Mean nearest-neighbour distance of LiYCu4 (F-43m) as a function of strain along [110] under uniaxial stress

Calculations with VASP 6.6.1 at the PBEsol level are used to find the strain along [110] under uniaxial stress at which LiYCu4 (F-43m) has a mean nearest-neighbour distance of 2.615 Å ± 0.002 Å. Calculations are available only at -2.25, -1.5, -0.75 and 0 %.

The search starts at -0.75 %, which gives 2.606 Å. 0 % is chosen next. The value so far is too low, and stretching a crystal usually moves its atoms apart. The run with 0 % gives 2.616 Å. This is within the tolerance, and the search ends. Interpolating between the calculated points gives about -0.075 % for exactly 2.615 Å.